At what pressure does the lattice parameter b of WB (Cmcm) reach 8.401 Å, to within 0.007 Å? We answer this with calculations using r2SCAN in VASP. Only the settings 0, 5, 10 and 20 GPa can be computed. Intermediate values are not available.

A first calculation at 0 GPa yields 8.465 Å. It is known that pressure usually shortens the lattice parameters. With the present result too high, that points us towards 10 GPa, and the calculation there gives 8.396 Å. That result is close enough to the target of 8.401 Å, and the search ends after two runs.